Using PBE in GPAW, candidates from 9 crystals that contain germanium are calculated in turn to find an effective electron mass of 0.407 mₑ, within 0.008 mₑ.

Earlier calculations give the band gap of every candidate:

| candidate | structure | band gap (eV) |
|---|---|---|
| Hf3Ge3N8 | Pm | 1.210 |
| Ge6Sn3Te3Se2S4 | Cm | 0.381 |
| Mg4SiGe3N8 | P1 | 2.960 |
| SiGeSn2O8 | Cmmm | 1.117 |
| Zn5GeO6 | P3m1 | 0.373 |
| SiGe3O8 | P3m1 | 2.815 |
| Zr2SiGeO8 | Cmmm | 1.246 |
| Hf4SiGeSn2O16 | Pmmm | 1.909 |
| Si5Ge6Sn | Cm | 0.298 |

The choice follows earlier results for crystals that contain germanium: those with a larger band gap mostly have a larger effective electron mass as well.

A first calculation for Zr2SiGeO8 gives 0.423 mₑ. That is too high, so the next candidate should have a smaller band gap: SiGeSn2O8, with 1.117 eV, which gives 0.209 mₑ. That is below the target, so the next candidate should have a larger band gap: Hf3Ge3N8, whose band gap is 1.210 eV. It gives 0.286 mₑ. Nothing found after three runs. Going by the results and the search rule, the band gap sought lies between 1.210 eV and 1.246 eV. No remaining candidate sits in that interval. The nearest result was that of Zr2SiGeO8, 0.423 mₑ.